We want to find the pressure at which GeSb2Te2Se2 (Imm2) has a lattice parameter a of 5.778 Å, give or take 0.003 Å. To do so, we run calculations with PET-MAD-S 1.6 in UPET. Only the following settings can be computed: 0, 0.5, 1 and 2 GPa.

We begin at 0 GPa, which gives 5.797 Å. It is known that pressure usually shortens the lattice parameters. Because the result obtained so far is too high, the next run uses 1 GPa, and it yields 5.761 Å. Drawing a straight line through the two most recent results points to about 0.53 GPa. We take the closest setting, 0.5 GPa, and get 5.778 Å. The value now falls within the accepted range around the target, so the search is complete after three runs.